Which pressure gives VPtTe4 (P2/m) the wanted maximum atomic spin moment

Using VASP with rev-vdW-DF2, runs for VPtTe4 (P2/m) at different values of pressure are made until the maximum atomic spin moment comes within 0.005 μB of 1.447 μB. No relaxation was part of these runs. The structures had already been relaxed with PBEsol. Available settings for the runs: 0, 2, 4, 6 and 8 GPa, and no others.

Run 1, at 0 GPa, comes out at 1.541 μB. With the starting run at the edge of the range and its value too high, all remaining candidates lie on one side. Result for 2 GPa: 1.519 μB. Fitting a straight line to the last pair of runs points to about 8.5 GPa. At 8 GPa, the nearest setting on offer, the result is 1.450 μB. That is within tolerance, so the search stops here.